Using PBE in VASP, we searched for the share of In replaced by Sn at which the c-axis product of resistivity and mean free path of In (I4/mmm) equalled 7.644 ×10⁻¹⁶ Ω m² within 0.010 ×10⁻¹⁶ Ω m². Only 0, 25, 50, 75 and 100 % were open to calculation, so the answer had to be chosen from among these values.

At 50 %, the first calculation gave 7.613 ×10⁻¹⁶ Ω m².

As the first value was too low and its trend unknown, a second run was made at 100 %, which gave 6.797 ×10⁻¹⁶ Ω m².

Since the last step had gone the wrong way, we tried 25 % instead, which gave 7.687 ×10⁻¹⁶ Ω m².

The settings 25 % and 50 % were neighbours, and the target of 7.644 ×10⁻¹⁶ Ω m² lay between their results. Neither result fell within the tolerance, so the search ended without a match. The closer of the two was 50 %, with 7.613 ×10⁻¹⁶ Ω m². A straight line between the two results reached the target at about 40 %.

The runs, in the order in which they were made, were as follows.

```
share replaced (%)  c-axis product of resistivity and mean free path (×10⁻¹⁶ Ω m²)
50                                                                           7.613
100                                                                          6.797
25                                                                           7.687
```